Screening of crystals that contain zinc for maximum zone-centre phonon frequency without LO shift

Calculations with PBEsol+D3(BJ) in SIESTA 5.4.2 are used to search 14 crystals that contain zinc for a maximum zone-centre phonon frequency without LO shift of 298 cm⁻¹, within 10 cm⁻¹. One candidate is calculated at a time.

Values of the mean nearest-neighbour distance from earlier calculations are available for all candidates and are tabulated below.

\begin{tabular}{lrr}
\hline
candidate & structure & mean nearest-neighbour distance (Å) \\
\hline
Zn3HgTe2Se2 & P3m1 & 2.549 \\
ZnHgSe2 & P-4m2 & 2.499 \\
Zn2BrCl3 & P-6m2 & 2.397 \\
ZnO & zinc blende & 1.960 \\
ZnSe & zinc blende & 2.437 \\
BaZnC2O6 & R-3m & 1.535 \\
MgZnSe2 & P6\_3mc & 2.473 \\
Zn5Te2S3 & I-4m2 & 2.423 \\
ZnHgAsI & P3m1 & 2.583 \\
Mg3ZnO4 & Cmmm & 2.095 \\
ZnHgSe2 & R3m & 2.471 \\
CaMgZn4As4 & P2/m & 2.554 \\
ZnTe & zinc blende & 2.621 \\
Zn2TeS & P6\_3mc & 2.391 \\
\hline
\end{tabular}

The selection relies on a trend seen in earlier results for crystals that contain zinc: those with a larger mean nearest-neighbour distance mostly have a lower maximum zone-centre phonon frequency without LO shift.

1. A first calculation, for Zn2TeS, gives 347 cm⁻¹.
2. With the result too high, a candidate with a larger mean nearest-neighbour distance is selected, namely ZnSe at 2.437 Å. It yields 227 cm⁻¹.
3. With the result too low, a candidate with a smaller mean nearest-neighbour distance is selected, namely Zn2BrCl3 at 2.397 Å. It yields 297 cm⁻¹.

The search is therefore complete, with this crystal as the result after three runs.